**Screening crystals of three elements for a chosen Debye temperature**

Aim: find which of 15 crystals of three elements reaches a Debye temperature of 588.0 K, give or take 20.0 K. Method MACE-MPA-0, program MACE, one crystal at a time. The mean nearest-neighbour distance of every candidate is known from earlier calculations. I list them here.

```
candidate,mean nearest-neighbour distance (Å)
IrMoO5 (Amm2),1.9112
Ca4CdO5 (Immm),2.3969
Ti3V2Ge3 (P6_3/mcm),2.5650
MgSn5O6 (Cm),2.1424
NdAuPb (P6_3mc),2.9758
Zr4NbN5 (R-3m),2.2809
FeNiSi4 (R-3m),2.3253
Ru6WMo (P-6m2),2.6986
CrMoN2 (P3m1),2.0961
TaNbN2 (Amm2),2.2158
LaInPd (P-62m),2.9827
CaNbO3 (cubic perovskite),2.1864
TiNbMo2 (P2/m),2.7271
Hf4SnO10 (C2/m),2.1946
LiAuTe4 (P2/c),2.7354
```

For crystals of three elements, earlier results suggest that the Debye temperature is mostly lower where the mean nearest-neighbour distance is larger. I pick candidates on that basis.

The first crystal I calculate is LaInPd, with a Debye temperature of 211.2 K. That is below the target. I move to a smaller mean nearest-neighbour distance and take Zr4NbN5 (2.2809 Å), which gives 575.6 K. This crystal meets the target of 588.0 K, and the search is over.